**Exercise: finding a wanted surface energy among films with (001) faces**

Problem: which of 11 films with (001) faces has a surface energy of 1.6 J/m², within 0.1 J/m²? We calculate the surface energy one candidate at a time, with PBE in VASP.

Before starting, we collect the mean nearest-neighbour distance of each candidate. These results come from earlier calculations and appear in the table below.

```
candidate       crystal structure    film  mean nearest-neighbour distance (Å)
NaBiSe2(001)                Fd-3m   6.0 Å                               2.8112
Zr2TiN3(001)               I4/mmm   6.8 Å                               2.1780
Co(001)                       fcc   8.8 Å                               2.4494
In(001)                       fcc  14.4 Å                               3.3460
Pd(001)                       fcc   5.9 Å                               2.7636
PtSi(001)                    Pnma  14.9 Å                               2.4245
LaSb(001)               rock salt  19.6 Å                               3.2413
Ta3Si4Ge2(001)                 C2  13.3 Å                               2.6011
AuSn4(001)                   Ccce  13.3 Å                               2.8378
PtSb2(001)                   Pa-3   9.8 Å                               2.6489
ScAlO3(001)                  Pnma   7.5 Å                               1.9256
```

Earlier results for films with (001) faces show a trend. Those with a larger mean nearest-neighbour distance mostly have a lower surface energy. We use this to guide the choice. The first candidate is In(001). Its surface energy comes out as 0.3 J/m². Too low. Next comes Ta3Si4Ge2(001), with a smaller mean nearest-neighbour distance of 2.6011 Å. It yields 2.0 J/m². A straight line through the last two results puts the target at a mean nearest-neighbour distance of about 2.7764 Å. Of the remaining crystals, Pd(001) comes nearest, with 2.7636 Å. It gives 1.5 J/m². This lies within the tolerance. The search therefore stops at this crystal.